### Finding a crystal with a given band gap among films with (100) faces

We look for a crystal with a band gap of 2.112 eV, within 0.090 eV, among 9 films with (100) faces. Each candidate is calculated separately with r2SCAN, using the unnamed plane-wave code. The table below gives the mean nearest-neighbour distance of each candidate, taken from earlier calculations.

```
candidate         crystal structure                     film  mean nearest-neighbour distance (Å)
SrCu2SiS4(100)                I-42m                   15.3 Å                               2.2802
MgIn3(100)                   I4/mmm                    9.2 Å                               3.1993
Sr2Ca2BiSbO(100)               I4mm                   11.9 Å                               2.7441
Sr2SO3(100)                       –   10 Å, S at the surface                               1.9137
Si2Ge3C(100)                   Imm2                    3.6 Å                               1.9935
Ba2Cu2O3(100)                     –  13 Å, Ba at the surface                               1.9797
GaAg2BS4(100)                   I-4                   11.0 Å                               2.1246
Sr2GaSbO6(100)                 I4/m                    5.5 Å                               1.9914
ThCu2Si2(100)                P4/nmm                    8.2 Å                               2.5004
```

In earlier results for films with (100) faces, candidates with a larger mean nearest-neighbour distance have mostly had a smaller band gap. This is used here to narrow the choice.

Starting with SrCu2SiS4(100), we obtain 1.702 eV. The value is below the target. The next candidate therefore has a smaller mean nearest-neighbour distance: GaAg2BS4(100), at 2.1246 Å, gives 1.451 eV. The result for GaAg2BS4(100) went in the opposite direction to what the rule of thumb suggests, so the mean nearest-neighbour distance is not the whole story. We go on with the search. Since the last result is too low, Sr2SO3(100) is chosen next for its smaller mean nearest-neighbour distance of 1.9137 Å. The calculation gives 2.205 eV. Joining the last two results with a straight line points to a mean nearest-neighbour distance of about 1.9397 Å. Among those still untried, Ba2Cu2O3(100) (1.9797 Å) is nearest, and its result is 2.112 eV. The result falls within the tolerance, so this crystal is the one sought, found after four runs.